### Target strain normal to the plane of V3Ga3N8 (P-6) and the corresponding biaxial strain in the (0001) plane

Calculations with PBEsol in Quantum ESPRESSO were used to find the biaxial strain in the (0001) plane at which V3Ga3N8 (P-6) attains a strain normal to the plane of −1.386 %, within 0.100 %. Runs are restricted to the settings -2, -1, +1 and +2 %.

A first run was made at −2 % and gave 1.572 %. The result up to this point was too high. This, together with the fact that a crystal that is stretched in a plane usually gets thinner across it, led to −1 % being calculated next, and 0.767 % was obtained. A straight line through the last two runs reaches the target at about +1.7 %. The nearest available setting, +2 %, gave −1.383 %. As this falls within the tolerance, no further settings were examined.